MoS2 (P6_3/mmc): adjusting biaxial strain in the (0001) plane to reach a target minimum direct gap

This search concerns MoS2 (P6_3/mmc): which biaxial strain in the (0001) plane gives a minimum direct gap of 1.61 eV, within 0.02 eV? Each run is a PBE+D3(BJ) calculation in the unnamed code. We can only run the calculations at -1.6, -0.8, 0, +0.8 and +1.6 %.

At 0 %, the first result is 1.70 eV.

That is too high. One run does not show which way to go, so a second run follows at +0.8 %. It gives 1.61 eV. The value lies within the tolerance of the target, so no further runs are needed.